Looking for the right mean nearest-neighbour distance among crystals that contain lead

We have 10 crystals that contain lead and want the one with a mean nearest-neighbour distance of 2.4783 Å, allowing 0.0400 Å. The mean nearest-neighbour distance is calculated with LDA in SIESTA for one candidate at a time. Before starting, here is the mean atomic mass of every candidate:

| candidate | structure | mean atomic mass (u) |
|---|---|---|
| HfSiGePbO8 | P-1 | 51 |
| SrHf2PbO6 | P4/nbm | 75 |
| ZrSnPb2O6 | I4/m | 72 |
| MgAu2Sn2Pb | R3m | 144 |
| LiCuPbN2 | P-4m2 | 61 |
| SnPbO2 | P4mm | 89 |
| Pb3Sb | Pm | 186 |
| ZnPbS2 | R-3m | 84 |
| PbTe | NiAs type | 167 |
| CaPbO2 | Pmma | 70 |

Among crystals that contain lead, earlier results show the mean nearest-neighbour distance mostly rising with the mean atomic mass: a higher mean atomic mass usually means a larger mean nearest-neighbour distance. This guides the search. For PbTe, our first candidate, the calculation gives 3.2278 Å. The value is too high, so we choose SnPbO2, which has a lower mean atomic mass of 89 u. The calculation gives 2.2408 Å. Too low. Next is MgAu2Sn2Pb, whose mean atomic mass is higher, at 144 u. Its result is 2.7886 Å. This is where the search stops without a match. Going by the results so far and the rule we used to pick candidates, the crystal we want should have a mean atomic mass between 89 u and 144 u. None of the untried candidates falls in that window. The closest we got was SnPbO2, with 2.2408 Å.